Which of 13 crystals of space group P4_2/mnm has a longitudinal speed of sound of 7.6 km/s, within 0.1 km/s? To find out, the longitudinal speed of sound is calculated with MACE-MPA-0 in MACE for one candidate at a time.

Values of the mean nearest-neighbour distance, known from earlier calculations, are available for all candidates and are gathered below.

| candidate | mean nearest-neighbour distance (Å) |
|---|---|
| GeO2 | 1.90 |
| Ni2TeO6 | 1.95 |
| Ta2ZnO6 | 2.01 |
| NbO2 | 2.02 |
| Ti2Sn3O10 | 2.00 |
| CaBi2O6 | 2.18 |
| Al2TeO6 | 1.91 |
| CdBi2O6 | 2.17 |
| MgCu4P2 | 2.38 |
| TiO2 | 1.96 |
| SnO2 | 2.09 |
| NbNi4P2 | 2.27 |
| HfO2 | 2.10 |

For crystals of space group P4_2/mnm, earlier results link a larger mean nearest-neighbour distance to a lower longitudinal speed of sound in most cases. The choice of the next candidate follows this rule.

The first candidate is NbNi4P2, whose longitudinal speed of sound comes out at 6.2 km/s. The result lies below the target. The next candidate therefore has a smaller mean nearest-neighbour distance, namely HfO2 at 2.10 Å, and gives 6.2 km/s. This is too low, so a crystal with a smaller mean nearest-neighbour distance comes next: TiO2, with 1.96 Å. It gives 9.0 km/s. Fitting a straight line to the last two results gives about 2.03 Å as the mean nearest-neighbour distance for the target. With 2.02 Å, NbO2 is the nearest candidate left, and it comes out at 7.6 km/s. With this result inside the tolerance, the search among the crystals stops here.